## Choosing the pressure that gives FeCl3 (ReO3 type) a wanted mean nearest-neighbour distance

The question here is at which pressure the mean nearest-neighbour distance of FeCl3 (ReO3 type) reaches 2.38 Å, within 0.01 Å, and we answer it with PBE calculations in VASP 6.6.1. Keep in mind, though, that runs are possible at 0, 2, 4, 6 and 8 GPa and nowhere in between.

Beginning at 8 GPa, the result is 2.27 Å.

What we have so far is too low. Physics helps here: pressure usually brings the atoms closer together. Following that, the next setting is 6 GPa, and it gives 2.29 Å.

We're heading in the right direction, just not far enough yet. Going on to 2 GPa gives 2.34 Å.

Drawing a straight line through the last two points puts the target near −1.2 GPa, so we go to 0 GPa, the closest available setting, and get 2.38 Å.

This lands close enough to 2.38 Å, so we are done after four runs.